For Ga2In4Sb3As3 (Amm2), we search for the pressure that gives a mean nearest-neighbour distance of 2.7268 Å within 0.0010 Å, using PBEsol in VASP 6.6.1. For this question, the data set offers runs at 0, 1.5, 3, 4.5 and 6 GPa and nowhere else.

At 0 GPa, the first calculation yields 2.7401 Å.

The value so far is too high. Since pressure usually brings the atoms closer together, the search moves to 3 GPa, which gives 2.7237 Å.

Runs at 0 GPa and 3 GPa lie on either side of the target. The next run, at 1.5 GPa between them, returns 2.7297 Å.

The search ends without a match. The target of 2.7268 Å lies between the results for the neighbouring settings 1.5 GPa and 3 GPa, yet both miss the tolerance. Of the two, 1.5 GPa comes closest with 2.7297 Å. Linear interpolation puts the target at roughly 2.2 GPa.